This section describes how I searched for the biaxial strain in the (0001) plane at which the mean nearest-neighbour distance of B6P (R-3m) equals 1.7518 Å within 0.0020 Å, with calculations at the WC level in Quantum ESPRESSO. Only -1.2, 0, +1.2 and +2.4 % can be used as settings.

I started at 0 %, which gives 1.7632 Å.

The value so far is too high. Since stretching a crystal usually moves its atoms apart, I moved to -1.2 %, which gave 1.7510 Å. The value is within the tolerance, so the search was complete after two runs.